We want to find the pressure at which CoSn (P6/mmm) has a Drude plasma energy of 4.743 eV, give or take 0.020 eV. To find it, we run PBEsol in the unnamed plane-wave code. We can only run the calculation at a fixed set of settings, namely 0, 5, 10 and 20 GPa.

We start at 0 GPa and get 4.315 eV. So the opening run was at the edge of the range, and it gave too low a value. There is no room to go further out, which means every remaining candidate is on one side. We take 10 GPa next and get 4.550 eV.

A straight line through the last two results hits the target at roughly 18.2 GPa. The nearest setting to that is 20 GPa, which gives 4.732 eV. So the result falls within the tolerance, and the search is finished after three runs.

Here are all the runs described above, in the order they were made.

| pressure (GPa) | Drude plasma energy (eV) |
|---|---|
| 0 | 4.315 |
| 10 | 4.550 |
| 20 | 4.732 |